**Finding the share of N replaced by O that gives Si3N4 (I-43d) a target maximum gap near the Fermi level**

For Si3N4 (I-43d), the share of N replaced by O is sought at which the maximum gap near the Fermi level comes to 3.674 eV (within 0.040 eV). Calculations with PBE in SIESTA 5.4.2 were used for this. Structural relaxation was done separately with r2SCAN, and the relaxed structures were used as input. Calculations can be carried out at 0, 3.12, 6.25 and 12.5 % only.

At 12.5 %, a value of 3.186 eV is obtained.

A result that is too low at the edge of the range leaves only one direction open. Accordingly, 3.12 % was chosen next, giving 3.876 eV.

The linear estimate based on the last two points is about 5.9 %. Since 6.25 % is the nearest setting that can be used, it was run next and yields 3.701 eV.

The target of 3.674 eV is thus met within tolerance, and the search stops here.